## Adjusting pressure to reach a chosen density for TiNbRu2 (Heusler)

This search looks for the pressure giving TiNbRu2 (Heusler) a density of 9.617 g/cm³, with a tolerance of 0.030 g/cm³. Each run is a PBEsol calculation in GPAW. Worth bearing in mind that runs are limited to 0, 5, 10 and 15 GPa.

At 5 GPa the calculation returns 9.805 g/cm³.

Because pressure raises the density, and the current value is too high, 0 GPa is the setting to try next. It gives 9.614 g/cm³.

That is near enough to 9.617 g/cm³. Search finished after two runs.

Exactly 9.617 g/cm³ would fall at about 0.08 GPa, interpolating between the runs.